So, for C (R-3m), we're looking for the biaxial strain in the (0001) plane where the volume per atom comes out at 8.60 Å³, within 0.04 Å³. Each run is a rev-vdW-DF2 calculation in Quantum ESPRESSO. The runs available to us cover -2, -1, 0, +1 and +2 %, and nothing in between.

The first run, at 0 %, gives 8.92 Å³.
So far the result is too high. We know that stretching a crystal usually gives it more volume. That points us to -1 %, which comes out at 8.72 Å³.
A straight line through the last two runs hits the target at about -1.6 %. The nearest available setting is -2 %, and there we get 8.52 Å³.
That leaves us with no match. The neighbours -2 % and -1 % straddle 8.60 Å³ without either meeting the tolerance. Closest is -2 %, with 8.52 Å³. If we just draw a straight line between their results, it reaches 8.60 Å³ around -1.6 %.